Which of 12 crystals of space group P-3m1 has a net spin moment per atom of 1.031 μB, within 0.050 μB? The net spin moment per atom is determined for one candidate at a time with the unnamed code using PBE.

Previous calculations have established the mean nearest-neighbour distance for each candidate, and the table that follows gathers these results.

| candidate | mean nearest-neighbour distance (Å) |
|---|---|
| Mn2NiO3 | 2.17 |
| Mn3In2Co6Sb | 2.56 |
| Cr2NiO3 | 2.10 |
| Mn3Ga2Co6Sb | 2.47 |
| HfZnCu2O4 | 1.90 |
| Mn3Zn2Co6Sb | 2.45 |
| Cs4PtIrF12 | 2.25 |
| Mn3Al2Co6Sb | 2.46 |
| Rb2ReF6 | 2.22 |
| Fe3Co4Ni2Ge3 | 2.47 |
| Mn3Ga2InNi6 | 2.49 |
| Ba3ZrRu2O9 | 2.19 |

The choice of candidates was guided by earlier results for crystals of space group P-3m1, in which a larger mean nearest-neighbour distance is mostly accompanied by a larger net spin moment per atom. Beginning with Ba3ZrRu2O9, one obtains a net spin moment per atom of 0.267 μB. Since the target is undershot, the next candidate is Mn3Ga2Co6Sb, whose mean nearest-neighbour distance is larger at 2.47 Å, and it returns 1.176 μB. Drawing a straight line through the two most recent results places the target at a mean nearest-neighbour distance of roughly 2.43 Å, which leads to Mn3Zn2Co6Sb (2.45 Å) and a result of 1.060 μB. The crystal thus satisfies the requirement, and the search concluded after three runs.